Which of 12 crystals of space group P4/mmm has an elastic constant C11 of 320.1 GPa, within 10.0 GPa? The elastic constant C11 is calculated with SevenNet-0 in SevenNet 0.13.0, one candidate at a time. Values of volume per atom from earlier calculations are available for all candidates and are shown in the following table.

<table>
<tr><th>candidate</th><th>volume per atom (Å³)</th></tr>
<tr><td>Ag6AuPd</td><td>17.7</td></tr>
<tr><td>LaTiAl2O6</td><td>10.2</td></tr>
<tr><td>AlRu2Mo</td><td>14.3</td></tr>
<tr><td>Hg2TeSe</td><td>26.9</td></tr>
<tr><td>SrCaSn2O6</td><td>13.7</td></tr>
<tr><td>ScAl2GaSb4</td><td>24.6</td></tr>
<tr><td>LaYAl2O6</td><td>10.7</td></tr>
<tr><td>Mg2ZrTiO6</td><td>12.8</td></tr>
<tr><td>Sr2ZrMnO6</td><td>13.4</td></tr>
<tr><td>Zr3HfN4</td><td>12.1</td></tr>
<tr><td>LuYSn6</td><td>26.1</td></tr>
<tr><td>InAg2Au</td><td>18.9</td></tr>
</table>

The search draws on a trend seen earlier for crystals of space group P4/mmm: a larger volume per atom mostly comes with a lower elastic constant C11. We start with LuYSn6: 58.9 GPa. Since the value is below the target, the next candidate has a smaller volume per atom: Mg2ZrTiO6 at 12.8 Å³, giving 253.0 GPa. Below target, so the search moves to LaTiAl2O6, with a smaller volume per atom (10.2 Å³), and obtains 341.6 GPa. The last two results, on a straight line, place the target near a volume per atom of 10.8 Å³. We take LaYAl2O6, the closest of the rest at 10.7 Å³, and obtain 324.9 GPa. This value matches the target of 320.1 GPa within the tolerance, so the search ends with this crystal.